Here is a search problem. Which of these 11 crystals that contain zinc has a band gap of 0.41 eV to within 0.09 eV? We answer it with the unnamed plane-wave code at the r2SCAN level, one candidate after another. Here is the mean nearest-neighbour distance of each candidate, taken from earlier calculations.

| candidate | mean nearest-neighbour distance (Å) |
|---|---|
| ZnIn2PbO6 (P-6m2) | 2.07 |
| ZnSiPbSe4 (I-4) | 2.41 |
| Mg6Zn2GaN (P4/mmm) | 2.41 |
| ZnHgSe2 (Cm) | 2.51 |
| ZnCdSi2As4 (I-4) | 2.41 |
| MgZn3O4 (Pm-3m) | 2.13 |
| ZnSiO3 (C2/m) | 1.76 |
| Zn3CdS4 (P-4m2) | 2.36 |
| Zn2NiCu (Pmmm) | 2.52 |
| Zn2CdSeS2 (Cmc2_1) | 2.39 |
| ZnAg2SnS4 (I-4) | 2.40 |

For crystals that contain zinc, earlier results show the mean nearest-neighbour distance and the band gap mostly moving in opposite directions, so a larger mean nearest-neighbour distance suggests a smaller band gap. That guides our choice. As a first try we take ZnSiPbSe4. The calculated band gap is 1.30 eV. That's above the target. Next is Zn2NiCu, whose mean nearest-neighbour distance is larger at 2.52 Å, and it gives 0.00 eV. A straight line through the last two results puts the target at a mean nearest-neighbour distance of about 2.49 Å. Of the remaining candidates, ZnHgSe2 comes nearest (2.51 Å), and it gives 0.40 eV. This crystal fits the target, and the search is done.